Our question is this: which thickness of a film with (001) faces brings the band gap of NaBr (rock salt) to 5.01 eV, to within 0.01 eV? To find out, we run calculations with r2SCAN in GPAW. Before these calculations, the crystal structures had been relaxed with a different method, PBE. One practical point before we go on: calculations can be done only at 6, 9.1, 12.1 and 15.1 Å.

For a start, we try 15.1 Å, which gives 4.96 eV. Here is what we know so far: the first run used the end of the range, and its value is too low. The remaining settings all lie on one side of it. Trying 12.1 Å next, we get 4.99 eV. Since the last step helped but fell short, the next run goes further, to 9.1 Å. It gives 5.02 eV. That is close enough to the target of 5.01 eV, so the search stops here after three runs.

For an overview, the following table collects all the runs in the order they were carried out.

| thickness (Å) | band gap (eV) |
|---|---|
| 15.1 | 4.96 |
| 12.1 | 4.99 |
| 9.1 | 5.02 |